### Finding the pressure that gives In4SeS5 (C2) the wanted lattice parameter b

We want to know at what pressure the lattice parameter b of In4SeS5 (C2) comes to 6.6570 Å, give or take 0.0050 Å. To find out, we run PBE in GPAW. Runs can only be done at the following settings: 0, 1, 2 and 4 GPa.

Starting at 0 GPa, we obtain 6.6907 Å. The result so far is too high. Since pressure usually shortens the lattice parameters, the next run uses 1 GPa, which gives 6.6659 Å. Since the last step went the right way without reaching the target, we try 2 GPa, further on, which gives 6.6424 Å. Between 1 GPa and 2 GPa there is no further setting to try, and neither of them lands within the tolerance of the target. Of the two, 1 GPa comes closest with 6.6659 Å. If we draw a straight line between the results, 6.6570 Å is reached at about 1.4 GPa.